The target is a volume per atom of 18.48 Å³ for TaSbO5 (I4mm), to within 0.03 Å³. The setting varied is pressure, and each run uses PBE in VASP 6.6.1. Of all possible settings, only 0, 1.5, 3 and 4.5 GPa are covered by calculations.

Starting at 4.5 GPa yields 18.25 Å³.

It is known that pressure lowers the volume per atom. With the current value too low, the next run uses 3 GPa and yields 18.47 Å³. That result meets the target of 18.48 Å³ within the tolerance, so no further runs are needed.